Finding the pressure that gives Si (diamond) a chosen volume per atom

For Si (diamond), a volume per atom of 19.78 Å³ is targeted, with a tolerance of 0.04 Å³. The pressure is varied, and each setting is calculated with modified Tersoff in LAMMPS. Only the settings 0, 1, 2 and 4 GPa are accessible in the calculations.

The search begins at 0 GPa, which gives 20.00 Å³. It is known that pressure lowers the volume per atom. With the current value too high, this fixes the side on which the next setting lies. The run at 1 GPa gave 19.81 Å³. The target was 19.78 Å³, and this result lies within the tolerance. The search therefore ends.